This section determines the biaxial strain in the (001) plane for which the volume per atom of FeNi6Pt (P4/mmm) is 11.297 Å³ within 0.002 Å³. All runs use EAM in LAMMPS. Runs are available at 0, +1.5, +3 and +4.5 % and at no intermediate or further settings.

The run at 0 % is the first and gives 11.185 Å³. So far the result is too low. From physics, stretching a crystal usually gives it more volume. Accordingly, +3 % was run next, and it gave 11.290 Å³.

Continuing in the same direction to +4.5 % gives 11.296 Å³, as the previous step was too short. This meets the target within the tolerance. The search stops here, with three runs made in total.